**On the choice of pressure for a given maximum zone-centre phonon frequency without LO shift of TiAl3 (I4/mmm)**

At what pressure does TiAl3 (I4/mmm) attain a maximum zone-centre phonon frequency without LO shift of 376 cm⁻¹, to within 2 cm⁻¹? Calculations with PBE in CP2K 2026.2 are used to answer this. Calculations are available only at the following settings: 0, 3, 6 and 9 GPa.

A first calculation is made at 0 GPa and returns 344 cm⁻¹. The first run lay at the limit of the available settings, and its value is too low. Of the settings left, 6 GPa is taken next. The result is 370 cm⁻¹. Although the change was in the right direction, the target was not reached. Continuing to 9 GPa yields 381 cm⁻¹. The search ends without a setting that satisfies the tolerance. Between the neighbouring settings 6 GPa and 9 GPa the result passes the target of 376 cm⁻¹, but neither is close enough. The best available is 9 GPa, at 381 cm⁻¹. Linear interpolation places the target at about 7.6 GPa.

The following table summarises all runs in the sequence in which they were performed.

```json
[
  {"pressure (GPa)": 0, "max. phonon at Γ, no LO shift (cm⁻¹)": 344},
  {"pressure (GPa)": 6, "max. phonon at Γ, no LO shift (cm⁻¹)": 370},
  {"pressure (GPa)": 9, "max. phonon at Γ, no LO shift (cm⁻¹)": 381}
]
```